The task is to find, among 12 crystals that contain zirconium, a crystal with a minimum direct gap of 5.478 eV, give or take 0.100 eV. Calculations with TASK, carried out in GPAW, are made for one candidate after another. It should be kept in mind that the geometries come from a prior relaxation with PBE.

Each candidate's mean atomic mass, known beforehand, appears in the table that follows.

| candidate | structure | mean atomic mass (u) |
|---|---|---|
| BaSrZrTiO6 | Pmm2 | 46 |
| Sr2ZrTiO6 | I4/m | 41 |
| Sr2ZrTiO6 | Amm2 | 41 |
| ZrO2 | P4_2/nmc | 41 |
| ZrTiPb2O6 | R3m | 65 |
| Zr2SiGeO8 | Cmm2 | 34 |
| ZrCoP | half-Heusler | 60 |
| ZrO2 | Pbcn | 41 |
| ZrO2 | I4_1/amd | 41 |
| Zr2SiGeO8 | I-4 | 34 |
| Zr3Sn3N8 | R3 | 53 |
| ZrHfSi2O8 | I-4m2 | 38 |

Among crystals that contain zirconium, a higher mean atomic mass has mostly gone together with a smaller minimum direct gap in earlier results, and the search uses this to decide which candidate to try.

The first candidate is ZrTiPb2O6, and its minimum direct gap comes out as 3.692 eV. The result falls short of the target. We therefore choose Zr3Sn3N8, with its lower mean atomic mass of 53 u, and the calculation gives 2.101 eV. The result for Zr3Sn3N8 moved away from the target, against the rule of thumb, so the mean atomic mass is clearly not all that counts. The search continues nonetheless. Because the last value is too low, the next candidate should have a lower mean atomic mass. Zr2SiGeO8 (I-4), at 34 u, is chosen and yields 5.411 eV. This is within the tolerance around the target of 5.478 eV, so the crystal sought has been found.